### Searching crystals that contain tantalum for a given density of states near the Fermi level

Which of the 12 crystals that contain tantalum has a density of states near the Fermi level of 0.282 states/eV per atom, give or take 0.030 states/eV per atom? I checked one candidate at a time with r2SCAN calculations in VASP 6.6.1. Here are the known values of the mean atomic mass for all the candidates.

```
candidate,mean atomic mass (u)
Ta3VN5 (Cm),73.76
TiTaZnPt (P4mm),122.32
Ti2Ta2Nb2C3 (C2/m),75.50
Ta2ReMoP4 (P3m1),95.99
TiTaMo2 (P4/mmm),105.18
TiTaN (P31m),80.94
TaC (NiAs type),96.48
TiTaVSi6 (P2),49.81
TiTa2W3 (P2/m),160.21
Ti2TaW3 (P3m1),138.03
ZrTaNb2N4 (Pmm2),64.25
TaVC2 (R-3m),63.98
```

Among crystals that contain tantalum, a higher mean atomic mass has mostly gone with a higher density of states near the Fermi level in earlier results. That steered which candidate I picked next. I started with TaVC2, which gave 0.398 states/eV per atom. Too high, so I picked TiTaVSi6, whose mean atomic mass of 49.81 u is lower. Its result was 0.276 states/eV per atom. Since this is within the tolerance, this crystal is the answer, found after two runs.